The biaxial strain in the (010) plane is to be found at which GaInTe2 (I222) has a density of 6.31 g/cm³, within 0.01 g/cm³. Calculations are done with PBEsol in SIESTA. Only the settings -1, 0, +1 and +2 % can be used for runs.

At 0 %, the first result is 6.23 g/cm³. So far the result is too low. It is known that stretching a crystal usually lowers its density. The next setting was therefore -1 %, which gave 6.31 g/cm³. This is close enough to the target. The search was completed in two runs.